## Searching crystals of four elements for a given Young's modulus

This section searches 12 crystals of four elements for a Young's modulus of 122.4 GPa, with a tolerance of 3.0 GPa. We compute the Young's modulus of one candidate after another with SevenNet-0 in SevenNet. For each candidate, the volume per atom is already known from previous calculations. The table collects these values.

| candidate | structure | volume per atom (Å³) |
|---|---|---|
| MgZn2CdO4 | P-42m | 13.475 |
| BaRu2PbO6 | Imm2 | 13.142 |
| HfV3Si4Ge4 | C222 | 14.617 |
| KNaBi2O6 | R3 | 16.574 |
| Al4CoNiIr2 | Cmmm | 12.805 |
| Ti2SnPbO6 | Fm-3m | 12.429 |
| Al3Ga2BiAs4 | R3m | 25.193 |
| Si3Ge8Sn6C3 | Pm | 22.135 |
| Ba3SrIn4O10 | P1 | 17.348 |
| MgZn5Se3S3 | P3m1 | 22.392 |
| CdSi2SnO6 | C2/c | 13.298 |
| CoNi2IrSi4 | Pm | 12.618 |

The choice of the next candidate follows a trend seen in earlier results for crystals of four elements: a larger volume per atom mostly comes with a lower Young's modulus.

A first calculation, for Ti2SnPbO6, returns 213.2 GPa. Too high a value calls for a larger volume per atom. With 22.392 Å³, MgZn5Se3S3 fits, and its calculation yields 64.2 GPa. Drawing a straight line through the two latest results, we expect the target at a volume per atom of roughly 18.500 Å³. Ba3SrIn4O10, with 17.348 Å³, lies nearest among the rest. It yields 101.8 GPa. A linear estimate from the last two results places the target near a volume per atom of 14.585 Å³. We take HfV3Si4Ge4, the closest of those left at 14.617 Å³, and obtain 123.1 GPa. Here the result agrees with the target of 122.4 GPa, which identifies this crystal as the one sought.